The workflow calculates the minimum direct gap of 13 crystals that contain magnesium, one at a time. It stops when a result lies within 0.20 eV of 0.95 eV. The calculations use PBEsol in GPAW 26.7.0.

Each candidate has a mean nearest-neighbour distance from earlier calculations. These values are collected in the following table.

<table>
<tr><th>candidate</th><th>mean nearest-neighbour distance (Å)</th></tr>
<tr><td>MgCdTeS (R3m)</td><td>2.55</td></tr>
<tr><td>Mg2HgSe2S (Cmc2_1)</td><td>2.50</td></tr>
<tr><td>Mg2Cd3SeS4 (Imm2)</td><td>2.64</td></tr>
<tr><td>MgCl2 (Pnnm)</td><td>2.48</td></tr>
<tr><td>MgZnW2O8 (P2)</td><td>1.87</td></tr>
<tr><td>Mg2ZnCdO4 (Pm)</td><td>1.99</td></tr>
<tr><td>BaCaMg4P4 (P2/m)</td><td>2.68</td></tr>
<tr><td>Sr2MgB2O6 (C2/m)</td><td>1.66</td></tr>
<tr><td>MgO2 (Pa-3)</td><td>1.68</td></tr>
<tr><td>MgCdTeS (P3m1)</td><td>2.55</td></tr>
<tr><td>MgCdSe2 (R-3m)</td><td>2.76</td></tr>
<tr><td>Mg2SeS (P-4m2)</td><td>2.49</td></tr>
<tr><td>MgPbSb4O12 (P-31m)</td><td>2.04</td></tr>
</table>

In earlier results for crystals that contain magnesium, the mean nearest-neighbour distance and the minimum direct gap mostly move in opposite directions. Candidates with a larger mean nearest-neighbour distance are therefore expected to have a smaller minimum direct gap. This guides the choice.

1. The search starts with MgCl2. The result is 4.84 eV.
2. The value is too high. MgCdSe2 is calculated next, because its mean nearest-neighbour distance of 2.76 Å is larger. The result is 0.77 eV.

This crystal is the one that was looked for. The search ends here.